# Searching among crystals of space group P3m1 for a chosen effective hole mass

We search 11 crystals of space group P3m1 for one with an effective hole mass of 0.62 mₑ, give or take 0.03 mₑ, running PBE in CP2K 2026.2 for one candidate at a time.

Earlier calculations supply the band gap of the candidates. They appear in the following table.

| candidate | band gap (eV) |
|---|---|
| Ga4As3P | 0.31 |
| Zn5PbSe3S3 | 0.70 |
| MgZn2Ge3O6 | 0.51 |
| Al3Sb2As | 0.35 |
| Sc2GaInN4 | 1.31 |
| Ba2SrZrSn2O9 | 2.33 |
| Pb6TeSe5 | 0.83 |
| ScGaInN3 | 1.38 |
| Y3Sc2GaN6 | 0.36 |
| Zn5HgS6 | 0.85 |
| CaZnCdS3 | 1.48 |

The choice follows a trend from earlier results: in crystals of space group P3m1, the band gap and effective hole mass mostly rise together, so a larger band gap points to a larger effective hole mass.

Al3Sb2As goes first, with an effective hole mass of 0.17 mₑ. The result lies below the target. Next is Sc2GaInN4, whose band gap is larger (1.31 eV), and it yields 0.63 mₑ. This crystal fits 0.62 mₑ, so the search closes after two runs.